To find the pressure at which BaO (NiAs type) has a mean nearest-neighbour distance of 2.6804 Å within 0.0070 Å, runs at several settings are calculated with PBEsol in GPAW 26.7.0. Calculations are available only at 0, 4, 8, 12 and 16 GPa.

The calculation at 0 GPa, the first in the series, gives 2.7269 Å.

So far the value is too high. It is known that pressure usually brings the atoms closer together, and this points to 4 GPa as the next setting. The calculation there gives 2.6841 Å.

The result is within the tolerance, and with that the search is complete after two runs.